# Selecting from films that contain aluminium by target ionisation energy

This brief searches 15 films that contain aluminium for an ionisation energy of 7.837 eV within 0.100 eV. Candidates are calculated one by one with r2SCAN+D3(BJ)-ATM in the unnamed code. The table sets out the band gap of every candidate, as known from earlier calculations.

| candidate | crystal structure | film | band gap (eV) |
|---|---|---|---|
| ZnAlPS(11-20) | R3m | 9.6 Å | 2.1 |
| Al2GaInN4(100) | I-4 | 11.4 Å | 0.6 |
| AlGa4InN6(010) | Cm | 9.8 Å | 2.1 |
| YSc4AlN6(110) | – | 9 Å, Al at the surface | 0.7 |
| AlInSbAs(11-20) | P3m1 | 6.6 Å | 1.0 |
| AlGaCu2O4(11-20) | P-3m1 | 4.4 Å | 1.1 |
| Al3InBAs5(11-20) | R3m | 5.9 Å | 0.3 |
| K2NaAlF6(110) | Fm-3m | 11.5 Å | 6.4 |
| Al2O3(100) | C2/m | 11.6 Å | 5.3 |
| AlGa3As2P2(010) | Cm | 7.9 Å | 1.4 |
| ScAlN2(110) | P4/mmm | 15.0 Å | 1.5 |
| AlGaInP3(11-20) | P3m1 | 9.9 Å | 1.4 |
| TaAlO4(001) | C2/m | 6.1 Å | 4.9 |
| Al2SiGeO7(010) | Cm | 11.8 Å | 3.7 |
| Sc3AlN4(11-20) | R-3m | 7.7 Å | 0.6 |

Among films that contain aluminium, a larger band gap has mostly gone with a higher ionisation energy in earlier results. The choice follows this. First comes ScAlN2(110). Its ionisation energy is 3.737 eV. As the value is below the target, K2NaAlF6(110) is chosen next for its larger band gap of 6.4 eV. It yields 7.876 eV. The result for K2NaAlF6(110), 7.876 eV, meets the target of 7.837 eV.